Among 13 films with (110) faces, I looked for one with an electron affinity of 1.79 eV (within 0.10 eV), calculating candidates one by one with PBEsol in GPAW 26.7.0.

The mean nearest-neighbour distance of each candidate is known from earlier calculations and is listed below.

| candidate | crystal structure | film | mean nearest-neighbour distance (Å) |
|---|---|---|---|
| KF(110) | – | 11 Å, K at the surface | 2.5725 |
| CuCl(110) | zinc blende | 9.4 Å | 2.2564 |
| TiC(110) | zinc blende | 8.3 Å | 1.9825 |
| GaAs(110) | zinc blende | 14.1 Å | 2.4522 |
| RbI(110) | CsCl type | 9.2 Å | 3.7345 |
| Rb2IBr(110) | P4/mmm | 17.7 Å | 3.4779 |
| CsI(110) | CsCl type | 9.6 Å | 3.8747 |
| Na2Se3(110) | Cmc2_1 | 5.8 Å | 2.6141 |
| LiCl(110) | rock salt | 5.4 Å | 2.4728 |
| GaP(110) | zinc blende | 15.6 Å | 2.3611 |
| Y2Si2O7(110) | C2/m | 16.1 Å | 1.7464 |
| AlAs(110) | zinc blende | 12.0 Å | 2.4452 |
| GaAlAs2(110) | Pmn2_1 | 7.2 Å | 2.5041 |

Among films with (110) faces, a larger mean nearest-neighbour distance has generally gone together with a smaller electron affinity in earlier results. The selection here is guided accordingly. Starting with CuCl(110), the result is 4.19 eV. Since the result is above the target, I chose a crystal with a larger mean nearest-neighbour distance, namely Rb2IBr(110) (3.4779 Å), which gave 1.75 eV. With this result, the crystal sought has been found, after two runs.